In this section I look for the pressure that brings the lattice parameter a of FeCoNi2 (F-43m) to 5.64 Å, within 0.01 Å, with calculations done in VASP at the PBE level. Only the settings 0, 3, 6 and 9 GPa were available for the runs.

Starting at 6 GPa, the calculation returns 5.58 Å. It is known that pressure usually shortens the lattice parameters. As the current value was too low, this pointed towards 3 GPa, and that run returned 5.61 Å. The last two runs give a straight line that meets the target at roughly 0.0 GPa, and the run at the closest available setting, 0 GPa, gives 5.64 Å. As this falls within the allowed deviation from 5.64 Å, the search stopped here, having taken three runs in total.

Every run described in this section appears in the table below, ordered from first to last.

```
pressure (GPa)	a (Å)
6	5.58
3	5.61
0	5.64
```